Here we search 14 crystals that contain tin for a Debye temperature of 885 K, to within 20 K. Each candidate is calculated in turn with PET-OMAD-S, using UPET.

From previous calculations, the volume per atom of every candidate is known. The table lists them.

```
candidate	volume per atom (Å³)
Zr3TiNi4Sn4 (P-43m)	18.226
Si14GeSn (P-42m)	20.925
Mg4Si2GeSnN8 (P1)	11.702
Si5SnC6 (Cm)	11.202
Cu2AgAuPd2Sn2 (Pm)	16.003
GeSnSbCl (Amm2)	24.145
Si5GeSnPb (Cm)	24.018
Si4GeSnC4 (Cm)	13.010
Sn5Te4Se (I4/mmm)	30.073
WSnO5 (Pmc2_1)	15.822
GeSn4Te5 (I4)	30.017
PbSnS2 (R-3m)	24.640
TiW2SnS8 (C2/m)	19.786
SnSe (rock salt)	26.283
```

For crystals that contain tin, earlier data suggest the volume per atom and the Debye temperature mostly move in opposite directions: a larger volume per atom usually means a lower Debye temperature. This steers the search.

We start with Cu2AgAuPd2Sn2. Its Debye temperature comes out at 214 K.

Since the value falls short, we turn to Mg4Si2GeSnN8, with a smaller volume per atom of 11.702 Å³. The result is 664 K.

The result is below the target. Moving to a smaller volume per atom, we try Si5SnC6 (11.202 Å³), which gives 871 K.

This crystal meets the target, so the search is done.